**Search over the strain along [11-20] under uniaxial stress for a specified mean nearest-neighbour distance in LaCrGe3 (P6_3/mmc)**

Target: a mean nearest-neighbour distance of 2.6047 Å for LaCrGe3 (P6_3/mmc), within 0.0020 Å. The setting varied is strain along [11-20] under uniaxial stress, and each run is carried out with PBE in VASP. Calculations can be carried out only at -3, -1.5, 0, +1.5 and +3 %, so any answer is restricted to these settings.

At 0 %, the initial run yields 2.6341 Å.

At this point the result is too high. It is known that stretching a crystal usually moves its atoms apart, so the search moves to -3 %, obtaining 2.6055 Å. That is within the tolerance of the target value, and no further runs are needed.